For AlBN2 (Pmn2_1), which thickness of a film with (100) faces gives a mean nearest-neighbour distance of 1.6011 Å, within 0.0020 Å? We answer this with calculations in Quantum ESPRESSO, using PBEsol. The choice of settings is limited to 4.2, 7.1, 9.9 and 12.7 Å, and no further values can be calculated.

The search starts at 12.7 Å. The result there is 1.6197 Å. With the first setting already at the limit of the range and its result too high, every remaining candidate lies on one side. Next in line is 7.1 Å, with a result of 1.6013 Å. That is close enough to the target to count, and the search ends here.